**Searching crystals of three elements for a target shear modulus**

In this example we had 17 crystals of three elements and wanted to find one with a shear modulus of 18 GPa, within 3 GPa. We calculated the shear modulus with MACE-MPA-0 in MACE 0.3.16, one candidate at a time.

We began by looking up the mean nearest-neighbour distance of each candidate, which earlier calculations had already provided. These values are collected here.

| candidate | mean nearest-neighbour distance (Å) |
|---|---|
| AlAg6As (Pmm2) | 2.875 |
| CrNi6Mo (Pmm2) | 2.502 |
| Nb2CuRu (P4/mmm) | 2.748 |
| TiTaC (P-3m1) | 2.155 |
| FeNi3Si4 (R3) | 2.325 |
| TiAl3Co2 (P-3m1) | 2.529 |
| FeNiO2 (P4/mmm) | 2.155 |
| Hf4TiO10 (C2/m) | 2.143 |
| TaSeN (P2_1/c) | 2.228 |
| TiSiO4 (I-4m2) | 1.816 |
| La4As3N (Pm-3m) | 3.010 |
| Nb2SbC (P6_3/mmc) | 2.409 |
| AlGa4Sb5 (Imm2) | 2.683 |
| Li2ZnSi3 (P3m1) | 2.508 |
| LiAlS2 (P3m1) | 2.246 |
| CuPd2Sn (Pmm2) | 2.748 |
| VZnAs (C2) | 2.521 |

Our choice was guided by earlier results for crystals of three elements. In those, a larger mean nearest-neighbour distance had mostly come with a lower shear modulus.

We started with Hf4TiO10. Its shear modulus was 106 GPa. Too high. We moved to a crystal with a larger mean nearest-neighbour distance and chose AlAg6As, at 2.875 Å. Its result was 19 GPa. Since this matched the target of 18 GPa closely enough, we had found the crystal we wanted.